## Finding a crystal with a set band gap among crystals of two elements

In this section I try to find which of 14 crystals of two elements has a band gap of 4.31 eV to within 0.20 eV, calculating the band gap of one candidate after another with revPBE in Quantum ESPRESSO. The geometries were not relaxed as part of these calculations, but had been relaxed beforehand with PBEsol.

Since the mean atomic mass is already available for every candidate, it is given in the following table.

```
candidate,mean atomic mass (u)
MoN (P6_3mc),54.98
MgAg3 (Cu3Au type),86.98
MnPt (P4/mmm),125.01
Si3N4 (I-43d),20.04
RbO (Immm),50.73
Y2O3 (P-3m1),45.16
ZnS (zinc blende),48.72
ZnO (P4_2/mnm),40.69
WN (P6_3/mmc),98.92
BP (zinc blende),20.89
TiO2 (P3_221),26.62
InAs (zinc blende),94.87
Ta2S5 (Pmmn),74.60
Si3Sn (Imm2),50.74
```

Since earlier results for crystals of two elements show that a higher mean atomic mass generally comes with a smaller band gap, this was used as a guide in the search.

I started with Ta2S5, and its band gap comes out as 0.77 eV. This is too low, so the next candidate should have a lower mean atomic mass: Si3N4, with a mean atomic mass of 20.04 u, which gives 4.18 eV. As this falls within the allowed deviation from 4.31 eV, this crystal is the one that was sought, and the search stopped here.